## On the biaxial strain in the (001) plane required for a given mean nearest-neighbour distance of KTaO3 (cubic perovskite)

To find the biaxial strain in the (001) plane at which KTaO3 (cubic perovskite) has a mean nearest-neighbour distance of 2.12 Å (within 0.01 Å), I ran a series of PET-OMat-S calculations in UPET 0.3.1. Calculations can only be run at the following settings: -3.6, -2.4, -1.2 and 0 %.

At 0 %, the calculation gives 2.18 Å.

Because stretching a crystal usually moves its atoms apart, and the current value is too high, the appropriate next step is −2.4 %. The run there gives 2.14 Å.

Linearly, the target would be reached at about −3.6 %. The nearest setting available is −3.6 %, and it yields 2.12 Å.

The result is within the tolerance, which ends the search after three runs.